The target is a volume per atom of 12.767 Å³ for Ti8CN3 (C222), with a tolerance of 0.030 Å³. The setting to be varied is the biaxial strain in the (001) plane. All runs use PET-MAD-S 1.6 in UPET 0.3.1. Calculations are available only at the following settings: 0, +1.2, +2.4 and +3.6 %.

The search starts at +3.6 %, which gives 13.314 Å³.

The current value is too high. We recall that stretching a crystal usually gives it more volume. This points to +1.2 % as the next setting, and the calculation gives 12.940 Å³.

On a linear estimate, the target lies at about +0.1 %. The nearest setting we can use is 0 %. There the value is 12.754 Å³.

This lies within the tolerance of the target, so the search ends.

All runs are collected in the following table. They appear in the order of calculation.

| strain (%) | volume per atom (Å³) |
|---|---|
| 3.6 | 13.314 |
| 1.2 | 12.940 |
| 0 | 12.754 |